The question addressed here is which share of I replaced by Br brings the band gap of Na2ReI6 (single layer) to 1.09 eV, to within 0.01 eV, and it is answered by a series of PBE calculations with VASP 6.6.1. Before these calculations, the crystal structures had been relaxed with PBEsol. Only the settings 0, 33.3, 50, 83.3 and 100 % are admissible in the runs, which means that the search proceeds over these values alone.

A first calculation at 33.3 % gives a value of 0.96 eV. The result lies below the target. One run alone does not reveal the direction in which to move, so we try 50 % next and obtain 1.00 eV. Fitting a straight line to the last two results suggests a setting of about 88 %. The run at 83.3 %, which is closest to this estimate, gives 1.09 eV. This lies within the tolerance around the target of 1.09 eV, so the search ends here after three runs.

The complete sequence of runs, from the first to the last, is given in the following table.

```
share replaced (%),band gap (eV)
33.3,0.96
50,1.00
83.3,1.09
```